### V (bcc): finding the pressure that gives a wanted density of states near the Fermi level

This entry tracks a search for the pressure that brings the density of states near the Fermi level of V (bcc) to 1.596 states/eV per atom, within 0.007 states/eV per atom, using r2SCAN+rVV10 calculations in VASP. Bear in mind that we can only look at 0, 5, 10 and 20 GPa, since those are the settings for which runs can be done here.

The search begins at 10 GPa, which gives 1.562 states/eV per atom. This falls short of the target, but a single run cannot tell which way to go. A second run at 5 GPa gives 1.601 states/eV per atom. The search is finished: the result lies within the tolerance, reached in two runs.